# TaC (rock salt): adjusting share of Ta replaced by V to reach a given lattice parameter a

Target: a lattice parameter a of 3.1504 Å for TaC (rock salt), to within 0.0100 Å, by varying the share of Ta replaced by V. Calculations were done with PET-MAD-S 1.6 in UPET. Only 0, 33.3, 66.7 and 100 % can be used as settings for the runs.

A first calculation at 33.3 % yields 3.0901 Å.
Too low, but a single run gives no direction, so we added a run at 0 %. It gives 3.1544 Å.
That falls within the tolerance, which ends the search after two runs.